# Finding the biaxial strain in the (001) plane that gives Pb6Te3Se2S (C2/m) a chosen mean nearest-neighbour distance

We look for the biaxial strain in the (001) plane at which Pb6Te3Se2S (C2/m) has a mean nearest-neighbour distance of 3.070 Å. A result within 0.001 Å of this counts as a match. All runs use PET-OMAD-S in UPET 0.3.1. To answer this, we work with a short list of settings: 0, +1.2, +2.4 and +3.6 %. No other settings can be used for the runs.

Our first calculation is at 0 %, and the result is 3.053 Å.

At this point the result is too low. Here a basic fact helps us: stretching a crystal usually moves its atoms apart. Following it, we choose +2.4 % for the next run and obtain 3.070 Å. This is within the tolerance, so we stop. In total the search needed two runs.